At what pressure does the volume per atom of WMoP2I2 (Pmc2_1) reach 23.75 Å³, within 0.10 Å³? Calculations with optB88-vdW in CP2K 2026.2 answer this. The settings that can be computed are 0, 1, 2 and 4 GPa.

At 1 GPa, the first result is 23.07 Å³. The value so far is too low. It is known that pressure lowers the volume per atom. The next setting is therefore 0 GPa. It gives 23.77 Å³. The search ends here, after two runs. The result is within the tolerance. Interpolating between runs gives about 0.03 GPa for exactly 23.75 Å³.